The task was to determine at which thickness of a film with (11-20) faces Al2PN (R3m) has a mean nearest-neighbour distance of 1.983 Å to within 0.001 Å. I answered it with PBEsol runs in VASP. My runs are restricted to a fixed set of settings, namely 5.2, 6.9, 8.6 and 10.3 Å.

I began with a run at 5.2 Å, which gave 1.970 Å.

Because the first result was too low at the extreme setting, only one side of the range is left to search. I took 6.9 Å next and obtained 1.972 Å.

The value moved the right way, but not enough. The next run, at 8.6 Å, gave 1.983 Å.

The result lies within the tolerance of the target, so no further runs are needed.